Search among crystals of four elements for a set effective electron mass

The task is to find an effective electron mass of 1.26 mₑ, within 0.04 mₑ, among 9 crystals of four elements. Candidates are calculated one at a time using r2SCAN in GPAW 26.7.0. Earlier calculations give the minimum direct gap of each candidate:

```
candidate    structure  minimum direct gap (eV)
Mg2AlCuSe4       I-42m                    1.931
Al2In3As3P2         Cm                    1.341
AlAgSnTe4          I-4                    1.218
BaMgTe2O7         Ama2                    2.735
Sr2TiPbO6       P4/mmm                    1.550
Al4Bi2SbAs       P-42m                    0.798
K2Cu2TeSe         P4mm                    0.937
Sc3AgAs2Te2      P-4m2                    1.285
LaNb2AlO8           Cm                    3.560
```

For crystals of four elements, earlier results link a larger minimum direct gap to a larger effective electron mass in most cases. Candidates are picked with this in mind.

1. We begin with Sc3AgAs2Te2, which gives 1.09 mₑ.
2. The result falls short of the target. We move to a larger minimum direct gap and take Sr2TiPbO6 (1.550 eV), which yields 0.23 mₑ.
3. Against the rule of thumb, Sr2TiPbO6 took the value further from the target. The minimum direct gap alone does not decide the outcome, and we go on. To raise the value, the next candidate has a larger minimum direct gap. This is LaNb2AlO8 at 3.560 eV, giving 1.27 mₑ.

That meets the target of 1.26 mₑ within the tolerance. The search ends here, after three runs.